**Finding the biaxial strain in the (0001) plane that gives LaCuO2 (R-3m) a chosen volume per atom**

For LaCuO2 (R-3m), we look for the biaxial strain in the (0001) plane that gives a volume per atom of 17.914 Å³, accepting a deviation of 0.060 Å³. The runs are done with the unnamed code at the HSE06 level. The runs can only be carried out at the following settings: -2.4, -1.2, 0, +1.2 and +2.4 %.

We begin with −1.2 %, which yields 17.804 Å³.

Known from physics: stretching a crystal usually gives it more volume. With the current value too low, the search moves to 0 % and obtains 18.080 Å³.

Result of the search: no setting found. Neighbouring settings −1.2 % and 0 % give values on either side of the target of 17.914 Å³, and both are outside the tolerance. Closest setting: −1.2 %, at 17.804 Å³. Linear estimate for the target: about −0.7 %.